Matching the mean nearest-neighbour distance to a target across crystals that contain rubidium

The goal is a mean nearest-neighbour distance of 2.169 Å, to within 0.040 Å, among 8 crystals that contain rubidium. Candidates are calculated one after another with PBE in VASP 6.6.1.

For all candidates, the mean atomic mass is known in advance:

| candidate | mean atomic mass (u) |
|---|---|
| RbMg2AgF6 (P4/mmm) | 35.59 |
| RbBe2BO3F2 (R32) | 22.26 |
| Rb2HfF6 (P-3m1) | 51.49 |
| RbMg2AsS (I-4m2) | 48.21 |
| Rb3Au3Sb2 (R-3m) | 136.35 |
| RbK3SeS4 (R3m) | 45.55 |
| RbI (rock salt) | 106.18 |
| RbHf2AlS4O2 (Cmmm) | 62.97 |

Guide for the choice: in earlier results for crystals that contain rubidium, the mean nearest-neighbour distance was mostly larger where the mean atomic mass was higher. The calculation for RbI, the first candidate, yields 3.746 Å. Above the target. Next is RbBe2BO3F2, whose mean atomic mass is lower at 22.26 u, with a result of 1.624 Å. From the last two results, a linear estimate puts the target near a mean atomic mass of 43.81 u. The next candidate is therefore RbK3SeS4, with 45.55 u. It gives 2.782 Å. The linear estimate is a mean atomic mass of about 33.22 u. Of the remaining candidates, RbMg2AgF6 comes closest with 35.59 u, and it gives 2.177 Å. That is the crystal sought. Search complete after four runs.